Change in volume per atom as a selection criterion for point defects in crystals that contain selenium

From a set of 12 point defects in crystals that contain selenium, a crystal with a change in volume per atom of −1.264 %, allowing a deviation of 0.200 %, is to be found. Each candidate is calculated individually in VASP 6.6.1 at the r2SCAN+rVV10 level. The distance to the site's neighbours of each candidate, known from earlier calculations, is listed below.

\begin{tabular}{lrrr}
\hline
candidate & crystal structure & defect & mean distance to neighbours (Å) \\
\hline
Pb2Se2C & I-4m2 & As-doped, cell of 25 atoms & 2.7813 \\
InSe & R3m & Ir-doped, cell of 28 atoms & 2.4703 \\
GeSb2Te3Se & Pm & I-doped, cell of 28 atoms & 3.0371 \\
Mo2Te2SeS & P3m1 & Fe-doped, cell of 24 atoms & 2.6491 \\
BiSb3Se6 & R3m & Ge-doped, cell of 30 atoms & 2.8251 \\
CrMoSe2S2 & P3m1 & 12.5\% P & 2.3971 \\
ZrWTeSe3 & P-3m1 & 25\% In & 2.7301 \\
Ti4Te3Se3S2 & P3m1 & 25\% Sb & 2.7311 \\
TaWMo2Se8 & P-6m2 & Bi-doped, cell of 36 atoms & 2.8264 \\
SnSe2 & CdI2 type & Mo-doped, cell of 27 atoms & 2.5613 \\
NbW3Se8 & Pmm2 & 6.25\% P & 2.4077 \\
V2Mo2Te7Se & P3m1 & 25\% Fe & 2.6162 \\
\hline
\end{tabular}

The choice of candidates is guided by earlier results for point defects in crystals that contain selenium, in which a larger distance to the site's neighbours mostly goes with a larger change in volume per atom.

A first calculation is made for I-doped GeSb2Te3Se, yielding 2.512 %. The last result exceeds the target. A candidate with a smaller distance to the site's neighbours is therefore calculated: Ti4Te3Se3S2 with 25% Sb (2.7311 Å), which yields 4.125 %. The result for Ti4Te3Se3S2 with 25% Sb moved away from the target, contrary to the rule of thumb, which shows that the distance to the site's neighbours is not the only factor. The search is continued. A smaller distance to the site's neighbours is sought in the next candidate because the last result lies above the target. This leads to CrMoSe2S2 with 12.5% P, with 2.3971 Å, which gives −2.318 %. From the last two results, a linear estimate points to a distance to the site's neighbours of roughly 2.4517 Å. Among those left, Ir-doped InSe is closest with 2.4703 Å. It returns −1.153 %. This crystal is therefore accepted as the one looked for, and the search is concluded.